The aim is the pressure that brings the minimum direct gap of H3SeC4 (P2_1/c) to 2.530 eV, within 0.007 eV. Calculations with r2SCAN+D3(BJ) in the unnamed plane-wave code answer this. The accessible settings are limited to 0, 1, 2, 3 and 4 GPa.

We start at 0 GPa, which gives 2.602 eV. The first run, at the limit of the available settings, gave too high a value. Only the settings on one side are left, and 1 GPa is tried next: 2.562 eV.

From a straight line through the last two results, the target lies at about 1.8 GPa. We run at 2 GPa, the nearest setting available, and obtain 2.527 eV. The result matches the target of 2.530 eV within tolerance, and no further runs are needed.